Adjusting the pressure to set the minimum direct gap of ZnBeGe2N4 (I-4)

We sought the pressure at which the minimum direct gap of ZnBeGe2N4 (I-4) reaches 2.45 eV, within 0.01 eV, using BEEF-vdW calculations in VASP 6.6.1. Runs can be carried out only at 0, 1.5, 3 and 4.5 GPa, with no intermediate settings.

We began at 0 GPa, which yields 2.30 eV.

With the first run placed at one end of the range of settings and its result too low, all remaining candidates lie on a single side. Among them, 3 GPa comes next, and it gives 2.40 eV.

The linear estimate based on the last two runs is about 4.5 GPa, and the closest setting that can be used, 4.5 GPa, gives 2.45 eV.

Since this is within the tolerance, the search is complete after three runs.